# Determination of the pressure that gave ZnSe (zinc blende) the wanted volume per atom

At which pressure does the volume per atom of ZnSe (zinc blende) come to 22.069 Å³, within 0.030 Å³? r2SCAN+D3(BJ) calculations in VASP 6.6.1 were used to find out. Only the settings 0, 0.5, 1 and 2 GPa were available for runs.

A first calculation at 0 GPa returned 22.392 Å³.

The last result was too high. The next setting, 1 GPa, was chosen on the side indicated by the fact that pressure lowers the volume per atom. It gave 22.075 Å³.

This was within the tolerance, and the search ended after two runs.